Which of 12 crystals that contain nitrogen has a density of 3.32 g/cm³, within 0.40 g/cm³? Candidates are calculated one at a time, using r2SCAN in VASP. The table below gives the known mean atomic mass of each candidate.

```
candidate          mean atomic mass (u)
Ta2WCN2 (Pm)                      97.63
Sc5Al3N8 (C2/m)                   26.11
HfMoN2 (P4/mmm)                   75.61
AlGa4InN6 (P3m1)                  42.06
ZrMoCN (P4/mmm)                   53.30
B6PN5 (Cm)                        13.82
Y2ScBN4 (P2/m)                    36.20
GaB4N5 (R3m)                      18.30
ZnMoN2 (P6_3/mmc)                 47.34
GdN (zinc blende)                 85.63
Zr5NbN6 (P-3m1)                   52.76
TaNbW2C2N2 (Pmm2)                 86.70
```

The choice is guided by earlier results for crystals that contain nitrogen. There, a higher mean atomic mass usually means a higher density.

First up: Y2ScBN4, with a calculated density of 4.91 g/cm³. The value lies above the target. A candidate with a lower mean atomic mass is needed. Sc5Al3N8, at 26.11 u, gives 4.21 g/cm³. Too high. GaB4N5, with a lower mean atomic mass of 18.30 u, comes next. It yields 4.39 g/cm³. GaB4N5 breaks the rule of thumb. Its result lies further from the target. So the mean atomic mass is not all that counts. To bring the value down, we need a lower mean atomic mass. B6PN5 has 13.82 u and gives 3.36 g/cm³. The result matches 3.32 g/cm³. This crystal is the answer.